# Search over biaxial strain in the (10-10) plane for the in-plane stress of Ba2BiSbO6 (R-3)

At which biaxial strain in the (10-10) plane does the in-plane stress of Ba2BiSbO6 (R-3) reach −2.6 GPa, within 0.3 GPa? Calculations with MACE-MPA-0 in MACE 0.3.16 answer this. Values are available at -1.6, -0.8, +0.8 and +1.6 %. Other settings have no entries.

Run 1 is at +1.6 %. The result is 2.4 GPa. The current value is too high. The next setting is −0.8 %, because more stretching needs more tensile stress. The result is −1.4 GPa.

By a straight line through the last two points, the target lies at about −1.56 %. Nearest setting: −1.6 %. Result: −2.8 GPa. This matches the target of −2.6 GPa within the tolerance. The search stops after three runs.